For TiHgBi2O6 (P4mm), the pressure is sought that gives a volume per atom of 14.5 Å³ to within 0.1 Å³. Each setting is evaluated with PBE+D3(BJ) in VASP. Runs can be carried out at 0, 2, 4 and 6 GPa, and at no other settings.

For the first run, at 0 GPa, the value obtained is 15.3 Å³. As the result is too high and pressure lowers the volume per atom, the search moves to 2 GPa. That run gives 14.8 Å³.

The last two runs, joined by a straight line, point to roughly 3.2 GPa. Since 4 GPa is the nearest setting available, it is calculated next and gives 14.5 Å³. That value is acceptable, and the search is complete.